# Mean nearest-neighbour distance of HfTi3O8 (P2/m) as a function of biaxial strain in the (100) plane

The biaxial strain in the (100) plane is sought at which the mean nearest-neighbour distance of HfTi3O8 (P2/m) comes to 1.9780 Å, to within 0.0005 Å. Runs use SevenNet-0+D3(BJ) with SevenNet. Calculations are available only at -1.5, -1, -0.5 and 0 %.

First run: 0 %, giving 1.9804 Å. The last result is too high. As stretching a crystal usually moves its atoms apart, the next candidate is -0.5 %, whose run gives 1.9780 Å. This is within the tolerance of the target, and the search ends after two runs.